Which of 10 films with (110) faces that contain oxygen has an ionisation energy of 5.617 eV, within 0.100 eV? The candidates were calculated one at a time with r2SCAN+rVV10 in the unnamed plane-wave code to answer this. The following table gathers the band gap of the candidates, taken from earlier calculations.

<table>
<tr><th>candidate</th><th>crystal structure</th><th>film</th><th>band gap (eV)</th></tr>
<tr><td>LuVO4(110)</td><td>I4_1/amd</td><td>7.5 Å</td><td>3.0</td></tr>
<tr><td>AlWO4(110)</td><td>C2/m</td><td>9.7 Å</td><td>1.3</td></tr>
<tr><td>Ba2YNbO6(110)</td><td>Fm-3m</td><td>9.0 Å</td><td>2.6</td></tr>
<tr><td>BeO(110)</td><td>P4_2/mnm</td><td>11.4 Å</td><td>2.2</td></tr>
<tr><td>SiGeO4(110)</td><td>I4_1md</td><td>4.3 Å</td><td>4.0</td></tr>
<tr><td>Y2Si2O7(110)</td><td>C2/m</td><td>16.1 Å</td><td>4.8</td></tr>
<tr><td>YPO4(110)</td><td>I4_1/amd</td><td>7.3 Å</td><td>5.2</td></tr>
<tr><td>Mn2As2O7(110)</td><td>C2/m</td><td>15.7 Å</td><td>1.3</td></tr>
<tr><td>HfO2(110)</td><td>P4_2/mnm</td><td>10.4 Å</td><td>3.2</td></tr>
<tr><td>MgO(110)</td><td>rock salt</td><td>11.9 Å</td><td>2.7</td></tr>
</table>

Since earlier results for films with (110) faces that contain oxygen mostly pair a larger band gap with a higher ionisation energy, candidates were chosen with this in mind. Starting with YPO4(110), the calculation yields 7.610 eV. To bring the value down, the search moves to a smaller band gap and takes HfO2(110) (3.2 eV), which gives 7.213 eV. Since the result lies above the target, the next candidate has a smaller band gap. It is AlWO4(110), at 1.3 eV, and it gives 5.590 eV. This is the crystal that was sought, and the search ends here.